Aim: find the pressure at which CdCu2SnO4 (I4mm) has a density of 7.5 g/cm³, within 0.1 g/cm³, using r2SCAN+D3(BJ) in VASP. Runs are possible only at 0, 5, 10 and 15 GPa.

The search starts at 0 GPa, which gives 7.1 g/cm³.

Because pressure raises the density, a value that is too low points to 10 GPa as the next setting. It gives 7.8 g/cm³.

A straight line through the two latest runs hits the target at about 5.7 GPa. At 5 GPa, the nearest available setting, the result is 7.5 g/cm³.

The result is within tolerance, which ends the search after three runs.